A crystal with the wanted basal-plane thermal expansion coefficient at 300 K, picked from crystals of space group P6/mmm

Which of these 14 crystals of space group P6/mmm has a basal-plane thermal expansion coefficient at 300 K of 21.49 ×10⁻⁶/K, give or take 0.70 ×10⁻⁶/K? We work through them one by one with PBEsol runs in VASP. The table below gives the shear modulus of each candidate, taken from earlier calculations.

```
candidate  shear modulus (GPa)
Ti                       64.36
VB2                     256.94
TiB2                    269.63
CaZn5                    46.85
CaPt5                    84.48
YGa2                     58.64
LuB2                    183.70
CaHg2                    20.60
InNi                     57.51
TaAl2                    53.16
SrGa2                    34.33
YZn5                     58.51
YB2                     161.04
NaHg2                    13.32
```

Among crystals of space group P6/mmm, a higher shear modulus mostly goes with a smaller basal-plane thermal expansion coefficient at 300 K in earlier results. We use that to guide the choice.

Starting with CaHg2: 11.82 ×10⁻⁶/K. That falls short. Trying a lower shear modulus with NaHg2 (13.32 GPa) gives 21.40 ×10⁻⁶/K. This one fits 21.49 ×10⁻⁶/K within the tolerance, so the search ends here after two runs.